This entry tracks a search over pressure for ScTaO4 (P-4m2). The target is a lattice parameter a of 3.4565 Å within 0.0020 Å, and each run uses LDA in VASP 6.6.1. Available settings for the runs: 0, 2.5, 5, 7.5 and 10 GPa, and no others.

At 7.5 GPa, the first calculation returns 3.4337 Å. Result too low at this point. It is known that pressure usually shortens the lattice parameters. Following that, 2.5 GPa was tried and gave 3.4522 Å. Going further in the same direction, to 0 GPa, gives 3.4621 Å, since the last step did not go far enough. Outcome: nothing within tolerance. Results for the neighbouring settings 0 GPa and 2.5 GPa lie on either side of 3.4565 Å. 2.5 GPa comes closest with 3.4522 Å, and a straight line between the two reaches the target at about 1.4 GPa.

Every run mentioned above appears in the table below, in run order.

| pressure (GPa) | a (Å) |
|---|---|
| 7.5 | 3.4337 |
| 2.5 | 3.4522 |
| 0 | 3.4621 |